## La3Ti2N3O4 (I-4m2): locating a target volume per atom as a function of pressure

For La3Ti2N3O4 (I-4m2), the pressure yielding a volume per atom of 12.74 Å³ to within 0.04 Å³ is sought. PBEsol calculations with Quantum ESPRESSO 7.5 are used for this purpose. The accessible settings were limited to 0, 4, 8 and 12 GPa, and no intermediate values were considered.

The search is started at 12 GPa, where 12.29 Å³ is obtained. 4 GPa was tried next, because the value so far was too low and pressure lowers the volume per atom. It gave 12.75 Å³. With this value, the target of 12.74 Å³ is reached within the tolerance after two runs, and the search was stopped. Interpolation between the runs places a value of exactly 12.74 Å³ at about 4.17 GPa.